Finding a target density among crystals that contain cobalt

Among 12 crystals that contain cobalt, the task is to find one with a density of 8.452 g/cm³, within 0.090 g/cm³. Candidates were run with PET-OMat-S in UPET, one by one.

Below are the candidates with their mean atomic mass, a property known in advance.

| candidate | structure | mean atomic mass (u) |
|---|---|---|
| MnFe2CoNi8 | P4/mmm | 57.93 |
| FeCoNi | P3m1 | 57.82 |
| Fe2CoNi | I-4m2 | 57.33 |
| Fe7Co | Cmmm | 56.23 |
| FeCoNi2 | R-3m | 58.04 |
| CoPdPtSi3 | P4mm | 74.11 |
| ScMnCoMo | P4mm | 63.69 |
| LaCoAuGe2 | I-4m2 | 108.01 |
| Co6Pd | P-3m1 | 65.72 |
| Ti2CoCu | P4mm | 54.55 |
| CrFeCoSi | F-43m | 48.71 |
| CoNiPdPt | Pm | 104.78 |

The choice is guided by earlier results for crystals that contain cobalt. In these, crystals with a higher mean atomic mass mostly also have a higher density.

Starting with CoNiPdPt, the calculated density is 13.089 g/cm³. Above the target, so the search turns to a lower mean atomic mass. For CrFeCoSi, with a mean atomic mass of 48.71 u, the result is 7.184 g/cm³. A linear estimate from the last two results points to a mean atomic mass near 60.75 u. The closest remaining candidate is FeCoNi2, at 58.04 u, which yields 8.762 g/cm³. The last two results, joined by a straight line, suggest a mean atomic mass of about 56.21 u. The nearest candidate still available is Fe7Co at 56.23 u. It gives 8.169 g/cm³. The value falls short, which points to a crystal with a higher mean atomic mass. Next is MnFe2CoNi8 (57.93 u), giving 8.669 g/cm³. Since the value is too high, the next candidate should have a lower mean atomic mass. That is Fe2CoNi, at 57.33 u, and it yields 8.431 g/cm³. So this is the crystal we were after, and no further candidates need checking.